The aim is to determine the thickness of a film with (001) faces at which the electron affinity of SrS (rock salt) reaches 1.93 eV to within 0.01 eV. The question is addressed through calculations with r2SCAN in VASP 6.6.1. The calculations were performed on crystal structures that had first been relaxed with LDA. Runs were possible at 8.9, 11.8, 14.8 and 17.7 Å only, and the discussion below is confined to these settings.

Beginning at 8.9 Å, the first run returns 1.80 eV. The value obtained at the extreme setting used first is too low. This leaves only the settings on one side to be examined, beginning with 14.8 Å, for which the calculation gives 1.94 eV. As this value is within the tolerance of the target, the search is concluded, having required two runs in total.